### Locating the biaxial strain in the (001) plane at which MnCoNi3Pd3 (P-4m2) attains a target volume per atom

At which biaxial strain in the (001) plane does the volume per atom of MnCoNi3Pd3 (P-4m2) come to 12.741 Å³, within 0.010 Å³? This question is addressed by CHGNet 0.3.0 calculations performed with the chgnet package. Runs are available exclusively at -3, -2, -1 and 0 %, and no intermediate settings were examined.

The first calculation, at 0 %, gives 12.963 Å³. The result to date is too high. It is established that stretching a crystal usually gives it more volume, so the search continues with −2 %, for which a value of 12.815 Å³ is obtained. A linear estimate based on the last two runs places the target near −3.0 %. The closest setting available is −3 %, which yields 12.738 Å³. This value meets the target within the tolerance, and no further calculations are required.